# Minimum direct gap of CaMgH4 (P2_1/m) as a function of biaxial strain in the (010) plane

Calculations with SCAN in VASP were used to find the biaxial strain in the (010) plane that brings the minimum direct gap of CaMgH4 (P2_1/m) to 3.505 eV within 0.005 eV. Prior to these calculations, the crystal structures were relaxed with PBE. The computed settings are restricted to -2.25, -1.5, -0.75 and 0 %.

At 0 %, the first calculation yields 3.600 eV. A value that is too high at the very end of the range leaves only the settings on one side to be tried, and the search accordingly moved to -1.5 %, where the result was 3.534 eV. The last two results, connected by a straight line, meet the target at about -2.16 %. At -2.25 %, the closest available setting, the result is 3.504 eV. With this result inside the tolerance, the search is complete. It required three runs.